## Matching a desired formation energy within a set of crystals of four elements

The question here is which of 15 crystals of four elements has a formation energy of −1.056 eV/atom, within 0.100 eV/atom. The formation energy is calculated with PBEsol in VASP, one candidate at a time.

The candidates and their known mean atomic mass are these:

```
candidate    structure  mean atomic mass (u)
In4SbAs2P        P-42m                 95.23
K4AgAuP2            Cm                 65.40
Ni2PdIrSi4          Pm                 66.05
Ba2Ag2BiSb       P-3m1                136.86
ScAl3B4N8           Pm                 17.57
Al3GaSbAs3        Imm2                 62.15
Cu2GeTe2S         P3m1                 81.16
Mg2SiSnN4          I-4                 31.43
GeSnBi2Te5          P1                138.59
AlGa5Sb3As3         R3                 80.47
TaVMoP3            P-6                 70.13
SrZr2PbO6        Fm-3m                 57.33
Zr2HfNbN4          R3m                 63.73
Sr2ScTaO6         Amm2                 49.71
CuGe4Te3Se2         Cm                 89.48
```

For crystals of four elements, a higher mean atomic mass mostly goes with a higher formation energy, as earlier results show. We use this to choose among the candidates.

Starting with Mg2SiSnN4, we obtain −0.858 eV/atom.

The value lies above the target, so the next candidate should have a lower mean atomic mass. We choose ScAl3B4N8 (17.57 u) and obtain −1.090 eV/atom.

This is the crystal we wanted, and the search ended after two runs.